Among 13 crystals of space group Immm, I searched for the one whose formation energy is -1.336 eV/atom, with a tolerance of 0.100 eV/atom. I calculated the formation energy for each candidate in turn using PBE in the unnamed plane-wave code.

For each candidate, the volume per atom is known from earlier calculations, as shown in the following table.

\begin{tabular}{lr}
\hline
candidate & volume per atom (Å³) \\
\hline
Mn2Ru3 & 13.010 \\
Sc3Al2N5 & 10.329 \\
HfSi3O8 & 9.302 \\
InSb & 28.197 \\
Si3SnO8 & 9.167 \\
HgPb2TeSe2 & 29.827 \\
TiGe3O8 & 10.006 \\
Zr2TiO6 & 10.590 \\
PtRu2 & 14.387 \\
TiGe2 & 16.355 \\
Li2PdO2 & 10.630 \\
Mn2Ni3 & 11.919 \\
Hf2MoN3 & 11.279 \\
\hline
\end{tabular}

Since earlier results for crystals of space group Immm show that a larger volume per atom mostly means a higher formation energy, I used the volume per atom to decide where to look next.

1. My first calculation was for Mn2Ni3, with a result of -0.022 eV/atom.
2. To bring the result down, I went to Si3SnO8, which has a smaller volume per atom (9.167 Å³). Its result was -2.223 eV/atom.
3. Using the last two results for a linear estimate, I expected the target at a volume per atom of about 10.276 Å³. Among the remaining crystals, Sc3Al2N5 with 10.329 Å³ was the nearest, and its result was -1.537 eV/atom.
4. Since the result was below the target, I moved to a larger volume per atom and tried Hf2MoN3 (11.279 Å³), which gave -1.178 eV/atom.
5. This was too high, so I chose a crystal with a smaller volume per atom next: Zr2TiO6, whose volume per atom is 10.590 Å³. It gave -3.119 eV/atom.
6. Because the result was too low, I looked for a larger volume per atom and chose Li2PdO2 at 10.630 Å³. I got -1.365 eV/atom.

That meets the target of -1.336 eV/atom within the tolerance, so this is the crystal I wanted, found after six runs.